Which of 11 point defects in crystals that contain arsenic attains a defect formation energy of 0.7 eV, within a tolerance of 0.1 eV? Candidates are calculated in turn, at the MACE-MPA-0+D3(BJ) level in MACE.

The table below lists the maximum shift of a host atom of each candidate, taken from calculations carried out previously.

```
candidate    crystal structure                                                                  defect  max. shift of a host atom (Å)
Cs2SiAs2                  Ibam                                     As-on-Si antisite, cell of 30 atoms                           0.19
Al2AsP                   P-4m2                                       Li interstitial, cell of 65 atoms                           0.09
Al2InAs3                  P3m1                                       Li interstitial, cell of 25 atoms                           0.13
Ga4SbAs2P                 Pmm2                              As vacancy (site 2 of 2), cell of 31 atoms                           0.69
Al3BAs2P2                 P3m1                              P vacancy (next to 4 Al), cell of 31 atoms                           0.29
Ga2AsP                   P-4m2     As vacancy, +1% biaxial strain in the (001) plane, cell of 31 atoms                           0.44
Al3Ga4As7                   C2                              Al vacancy (site 1 of 2), cell of 27 atoms                           0.29
Al3Ga2InAs6                 Cm                       In-on-Al antisite (site 3 of 3), cell of 24 atoms                           0.18
GaIn4As2P3                 R3m                       P-on-As antisite (next to 4 In), cell of 30 atoms                           0.10
GaIn3As3P                  R3m                                             P vacancy, cell of 31 atoms                           1.09
AlGaSbAs                   R3m  Al vacancy, +0.8% biaxial strain in the (0001) plane, cell of 27 atoms                           0.50
```

For point defects in crystals that contain arsenic, previous results indicate that the defect formation energy tends to be higher when the maximum shift of a host atom is larger. This tendency informs which candidate is tried. First in line is the Al vacancy in AlGaSbAs, with a calculated defect formation energy of 2.0 eV. The value lies above the target, and the As-on-Si antisite in Cs2SiAs2, whose maximum shift of a host atom of 0.19 Å is smaller, is tried next. The result is 1.2 eV. This is too high, so a crystal with a smaller maximum shift of a host atom is taken next: the Li interstitial in Al2AsP, whose maximum shift of a host atom is 0.09 Å. It gives -0.4 eV. Of the candidates not yet calculated, the In-on-Al antisite in Al3Ga2InAs6, with a maximum shift of a host atom of 0.18 Å, lies nearest to the linear estimate of 0.16 Å. It gives 0.7 eV. This is the crystal that was looked for, and no further candidates need be examined.